Finding the biaxial strain in the (001) plane that sets the volume per atom of Ba3In2O6 (I4/mmm)

For Ba3In2O6 (I4/mmm), the biaxial strain in the (001) plane is changed until the volume per atom is 16.92 Å³, within 0.03 Å³. All runs are done with r2SCAN in VASP. Only the values -2.4, -1.6, -0.8 and 0 % can be sampled in the calculations.

The search begins at 0 %, which gives 17.42 Å³.
The value so far is too high. We know that stretching a crystal usually gives it more volume. The next run therefore used -1.6 %. It gave 17.08 Å³.
A straight line through the last two runs reaches the target at about -2.35 %. The nearest available setting is -2.4 %, which gives 16.91 Å³.
The value is within the tolerance. No further runs are needed. The search took three runs.